Here's the question: at which pressure does the lattice parameter a of Al3Ga3WO12 (R3) reach 8.6934 Å, to within 0.0060 Å? We answer it with PET-OMat-S+D3(BJ) calculations in UPET 0.3.1. Before guessing, remember that the setting can only be 0, 3, 6 and 9 GPa, because those are the runs we are able to do.

First we try 0 GPa, which gives 8.8118 Å.

With the value too high, and given that pressure usually shortens the lattice parameters, the next setting to try is 6 GPa. It gives 8.7308 Å.

A linear estimate from the last two runs points to about 8.8 GPa. Taking the nearest available setting, 9 GPa, we get 8.6943 Å.

This one meets the target, since 9 GPa gives 8.6943 Å, and we needed three runs to get there.